Which pressure brings the change in volume per atom of Hf3P2Se2S (Amm2) to -4.6 %, within 0.2 %, was established by successive PET-OMat-S calculations with UPET 0.3.1. Only the settings 1.5, 3, 4.5 and 6 GPa can be examined, as the runs are restricted to these values.

Starting at 6 GPa, the calculation gives -6.0 %.

With the first run placed at one end of the range of settings and its result too low, the remaining candidates all lay on one side, and the following run, at 4.5 GPa, gave -4.6 %.

That result falls within the tolerance, which brought the search to an end.